This section searches 11 crystals that contain bromine for a crystal with a minimum direct gap of 7.5 eV, allowing a deviation of 0.3 eV. Calculations with G0W0@PBEsol in VASP 6.6.1 are carried out for one candidate after another. The atomic positions and cell shapes were optimized in advance with another method, PBEsol. The following table gives the known mean atomic mass of every candidate.

| candidate | structure | mean atomic mass (u) |
|---|---|---|
| Tl2Ge2I3Br3 | Cm | 117.4 |
| CsGeBr3 | R3m | 89.1 |
| SrBr2 | fluorite | 82.5 |
| BaIBr | half-Heusler | 114.7 |
| KBr | rock salt | 59.5 |
| Cs2Ge2I3Br3 | Cm | 103.1 |
| Na4Br3Cl | Pm-3m | 45.9 |
| PbBr2 | fluorite | 122.3 |
| Sr2BBrN2 | R-3m | 49.0 |
| LiBr | wurtzite | 43.4 |
| KBr | zinc blende | 59.5 |

Earlier results for crystals that contain bromine show that those with a higher mean atomic mass mostly have a smaller minimum direct gap. This guides the choice of candidates.

The calculation for Sr2BBrN2, the first candidate, gives 4.5 eV.

The value falls short of the target. The next choice is LiBr, which has a lower mean atomic mass of 43.4 u, and the calculation gives 7.5 eV.

This is close enough to the target of 7.5 eV, and the search among the crystals ends here.